Screening crystals of space group I-4 for a given effective electron mass

We search 11 crystals of space group I-4 for an effective electron mass of 0.12 mₑ, within 0.01 mₑ. Each candidate is calculated in turn with r2SCAN in the unnamed plane-wave code. The following table lists the minimum direct gap of the candidates. All values come from earlier calculations.

```
candidate   minimum direct gap (eV)
GaAgSiSe4                      2.35
LiAl2AgS4                      3.54
LiAl2AgTe4                     2.37
Na2BeSnS4                      2.90
MgBeSi2As4                     1.48
AlGaCu2Te4                     1.06
LiGaSnS4                       2.75
BeAg2SnSe4                     0.87
LiAl2AgSe4                     2.70
CuAg2PS4                       1.61
CsSb4F13                       5.45
```

The choice follows a trend seen in earlier results for crystals of space group I-4. Those with a larger minimum direct gap mostly have a larger effective electron mass.

1. AlGaCu2Te4 is calculated first. It gives 0.23 mₑ.
2. This is too high. So a crystal with a smaller minimum direct gap is next: BeAg2SnSe4, with a minimum direct gap of 0.87 eV. It gives 0.12 mₑ.

This crystal meets the target of 0.12 mₑ. No more candidates need testing.